Which of 9 crystals of space group Imm2 has a Fermi velocity of 4.28 ×10⁵ m/s, within 0.30 ×10⁵ m/s? We calculate the Fermi velocity with PBE in GPAW 26.7.0, one candidate after another. The crystal structures come from an earlier relaxation with PBEsol. We start from the known mean atomic mass of the candidates, listed below.

| candidate | mean atomic mass (u) |
|---|---|
| NiPtMo | 116.57 |
| Ta2GeTe | 140.53 |
| FeCoPd | 73.73 |
| InAgSn | 113.80 |
| CoNiCu | 60.39 |
| CoNiRu | 72.90 |
| FeCoPt | 103.29 |
| InAgBi | 143.89 |
| VNiPt | 101.57 |

Earlier results establish a rule that holds for crystals of space group Imm2: the mean atomic mass and the Fermi velocity mostly rise together. This rule steers the search.

For the first candidate, FeCoPd, the calculation yields 2.58 ×10⁵ m/s. Since the result is too low, the next candidate has a higher mean atomic mass. We choose VNiPt (101.57 u) and obtain 3.62 ×10⁵ m/s. A linear estimate from the last two results places the target near a mean atomic mass of 119.24 u. The nearest remaining candidate is NiPtMo (116.57 u), which yields 4.21 ×10⁵ m/s. This crystal is the one the search looks for, so it ends here.